To identify which of 14 films that contain selenium has an electron affinity of 3.38 eV within 0.06 eV, we calculate the candidates one at a time with r2SCAN+rVV10 in VASP. The structures come from a prior relaxation with r2SCAN. The following table gives the band gap of each candidate as obtained in earlier calculations.

```
candidate        crystal structure                    film  band gap (eV)
SnPb2Se3(100)               I4/mmm                   4.3 Å          1.580
CdSe(110)              zinc blende                   6.5 Å          1.831
Bi2SeO2(101)                I4/mmm                   3.7 Å          1.921
GeSnTeSe(11-20)                R3m                   8.4 Å          0.931
MgSe(11-20)                      –  8 Å, Se at the surface          3.474
HgSe(110)              zinc blende                   8.7 Å          0.811
Mg2SeS(110)                 P4/mmm                  10.6 Å          3.058
MgCdSe2(11-20)                 R3m                  10.8 Å          2.306
GeSnSeS(11-20)                 R3m                   8.0 Å          1.057
Sn4PbSe5(100)               I4/mmm                   4.2 Å          1.383
Cd5TeSe2S2(100)              I-4m2                   8.6 Å          1.496
Ca3SeS2(11-20)               P-6m2                  10.0 Å          2.387
PdTeSe(11-20)                 P3m1                   3.9 Å          0.682
Cd2TeSe(100)                Pmn2_1                   8.9 Å          1.770
```

For films that contain selenium, earlier results link a larger band gap to a smaller electron affinity in most cases, which directs the search.

Starting with Cd5TeSe2S2(100), we find an electron affinity of 4.17 eV. This is too high, so we turn to a crystal with a larger band gap: Ca3SeS2(11-20), with 2.387 eV, gives 2.24 eV. The straight line through the last two results meets the target at a band gap of about 1.861 eV, so CdSe(110), with 1.831 eV, comes next. It gives 4.06 eV. The last two results place the target at a band gap of about 2.039 eV on a straight line. Nearest among the remaining crystals is Bi2SeO2(101) (1.921 eV), which gave 3.34 eV. This crystal therefore matches the target of 3.38 eV, and the search stops after four runs.